The aim is to find the biaxial strain in the (0001) plane at which the density of Co3Cu (P-6m2) reaches 8.811 g/cm³, within 0.020 g/cm³. This is determined by a series of PET-OMat-S calculations in UPET 0.3.1. Within this study, a crystal can be evaluated at -1.6, -0.8, 0, +0.8 and +1.6 % only.

The search begins at 0 %, where the result is 9.012 g/cm³.

So far the value is too high. It is known that stretching a crystal usually lowers its density. The search therefore moves to +1.6 %, and the result is 8.818 g/cm³.

This agrees with the target of 8.811 g/cm³ within the tolerance, and the search ends after two runs.